The task here is to find the thickness of a film with (110) faces that brings the electron affinity of AlN (zinc blende) to 3.29 eV, with a tolerance of 0.04 eV. The answer comes from calculations with r2SCAN+rVV10 using the unnamed plane-wave code. Calculations are available only at the following settings: 4.6, 9.3, 13.9 and 18.6 Å.

The search begins at 13.9 Å, where the result is 2.63 eV.

The value is too low. Since one run cannot tell us in which direction to move, we try a second setting, 4.6 Å, and obtain 3.29 eV. The result lies within the tolerance, so no further runs are needed.